Which of 12 fluorine-doped crystals has a change in volume per atom of 2.367 %, within 0.100 %? Candidates were calculated one at a time using LDA in the unnamed plane-wave code. The distance to the site's neighbours of each candidate was already known from earlier calculations and is listed below.

| candidate | crystal structure | defect | mean distance to neighbours (Å) |
|---|---|---|---|
| Nb2VWO8 | P2/m | F-doped, cell of 24 atoms | 2.1673 |
| Zr2SN2 | P6_3/mmc | F-doped, cell of 40 atoms | 2.9088 |
| ZrO2 | P4_2/nmc | F-doped, cell of 24 atoms | 2.4046 |
| ZnO | wurtzite | F-doped, cell of 36 atoms | 2.1320 |
| Y2O3 | R-3c | F-doped, cell of 30 atoms | 2.3772 |
| Hf3Ti3N4O6 | Amm2 | F-doped, cell of 48 atoms | 2.1401 |
| LiNbO2 | P6_3/mmc | F-doped, cell of 32 atoms | 2.1850 |
| ZrGeO4 | F222 | F-doped, +1.5% biaxial strain in the (110) plane, cell of 30 atoms | 2.2699 |
| SiO2 | P4_2/mnm | F-doped, cell of 24 atoms | 1.9543 |
| Cs2RbTaO8 | I-42m | F-doped, cell of 24 atoms | 2.0280 |
| ZrTi2Pb3O9 | Cm | F-doped, cell of 30 atoms | 2.1956 |
| In2O3 | Pbcn | F-doped, cell of 40 atoms | 2.3159 |

Among fluorine-doped crystals, earlier data showed distance to the site's neighbours and change in volume per atom mostly moving in opposite directions: a larger distance to the site's neighbours usually meant a smaller change in volume per atom. Candidates were picked accordingly.

The first candidate was F-doped Nb2VWO8, with a change in volume per atom of 0.142 %. To bring the value up, a smaller distance to the site's neighbours was needed. F-doped SiO2, at 1.9543 Å, was calculated and returned 4.359 %. Drawing a straight line through the last two points gave a distance to the site's neighbours of about 2.0549 Å. F-doped Cs2RbTaO8, with 2.0280 Å, was nearest among those left and yielded 2.381 %. The requirement was met, and no further crystals were examined.